# Matching a set elastic constant C33 within crystals of space group R-3m that contain palladium

The target is an elastic constant C33 of 112.2 GPa, with a tolerance of 10.0 GPa, among 12 crystals of space group R-3m that contain palladium. Each candidate is calculated in turn with MACE-MPA-0 in MACE.

Earlier calculations give the formation energy for every candidate, as listed here.

| candidate | formation energy (eV/atom) |
|---|---|
| Cd2Ag4AuPd | −0.099 |
| NaPd2O3 | −0.892 |
| Al2Au3Pd3 | −0.453 |
| PdPt3 | −0.019 |
| Pd2Pt3 | −0.032 |
| Ni4CuPdSn2 | −0.188 |
| SrPd4O8 | −0.929 |
| Co3Pd | 0.088 |
| Cu3Pd3Sn2 | −0.271 |
| Co4Ag3Pd | 0.370 |
| Ni4Pd | 0.068 |
| CaPd4O8 | −0.923 |

Among crystals of space group R-3m that contain palladium, a higher formation energy has mostly gone with a higher elastic constant C33 in earlier results, and the search uses this as a guide. A first calculation for PdPt3 yields an elastic constant C33 of 318.7 GPa. With the result too high, NaPd2O3 follows, having a lower formation energy of −0.892 eV/atom. It gives 67.7 GPa. The result falls short of the target. Moving to a higher formation energy, the next candidate is Al2Au3Pd3 (−0.453 eV/atom), which gives 97.0 GPa. The last two results, joined by a straight line, point to a formation energy near −0.225 eV/atom. Next is Ni4CuPdSn2, whose formation energy of −0.188 eV/atom is the closest remaining. The result is 263.8 GPa. Since the value is above the target, a candidate with a lower formation energy is chosen: Cu3Pd3Sn2, at −0.271 eV/atom. Its result is 207.8 GPa. Outcome of the search: no match. From the guiding rule and the results so far, the formation energy sought is between −0.453 eV/atom and −0.271 eV/atom. Among the candidates that remain untried, none has a value in this range. Of all the computed crystals, Al2Au3Pd3 came closest, at 97.0 GPa.